Search over biaxial strain in the (0001) plane for a given static permittivity in ZnSiN2 (R-3m)

At which biaxial strain in the (0001) plane does the static permittivity of ZnSiN2 (R-3m) reach 49.2, within 0.5? This is answered with PBE calculations in VASP 6.6.1. The accessible settings are limited to -3, -2, -1 and 0 %, and no intermediate values can be run.

The search starts at -2 %, which gives 47.6. Since the value is too low and a single run gives no direction, a second run follows at -3 %, giving 43.9.

A run on the other side, at -1 %, follows because the last step led away from the target. It gives 50.2. Between the neighbouring settings -2 % and -1 % lies the target of 49.2, but neither result is within the tolerance. The nearest result belongs to -1 %, at 50.2. Interpolating linearly between the two gives about -1.4 % as the point where the target would be reached.